The biaxial strain in the (0001) plane is varied until the in-plane stress of MgZnTe2 (P3m1) equals 0.82 GPa to within 0.07 GPa. Each run is a calculation with CHGNet 0.3.0 in the chgnet package. Runs can be carried out at -1.6, -0.8, +0.8 and +1.6 % only.

The first run, at +0.8 %, gives 0.41 GPa.

At this stage the result is too low. It is known that more stretching needs more tensile stress. The search therefore moves to +1.6 %, where the calculated value is 0.80 GPa.

This value agrees with the target of 0.82 GPa within the tolerance, so no further run is required.